Which of the crystals of space group P4/mmm reaches the wanted elastic constant C44

The question here is which of 16 crystals of space group P4/mmm has an elastic constant C44 of 85 GPa, within 6 GPa. The elastic constant C44 is calculated for one candidate at a time with PBE in VASP.

Each candidate's mean nearest-neighbour distance has been calculated before, and the table below summarizes these results.

\begin{tabular}{lr}
\hline
candidate & mean nearest-neighbour distance (Å) \\
\hline
CaTiSO2 & 2.2134 \\
ZnNi & 2.5258 \\
CaCuO2 & 2.0852 \\
YCd4BiO4 & 2.3515 \\
CsKF2 & 2.9116 \\
NiAu2Pd & 2.7139 \\
AlCd3 & 3.0710 \\
KNaTa2O6 & 2.1609 \\
Sc3GaN4 & 2.1927 \\
CuRu3 & 2.6568 \\
TiNbRu2 & 2.6810 \\
La2ZnAu & 3.2684 \\
ZrTaC2 & 2.2824 \\
Al2CuRh & 2.5957 \\
Ca6AsPCl6 & 2.8584 \\
TiNiSi2 & 2.6005 \\
\hline
\end{tabular}

Since, among crystals of space group P4/mmm, the elastic constant C44 has mostly been lower where the mean nearest-neighbour distance is larger, the workflow takes this into account when choosing the next candidate.

Starting the search, NiAu2Pd is calculated first and gives 76 GPa. The result falls short of the target, so the search moves to CuRu3, whose mean nearest-neighbour distance of 2.6568 Å is smaller. It gives 164 GPa. With the last result too high, TiNbRu2 is chosen next for its larger mean nearest-neighbour distance of 2.6810 Å. Its calculation gives 85 GPa. This crystal is therefore the one the search was looking for, and the search ends after three runs.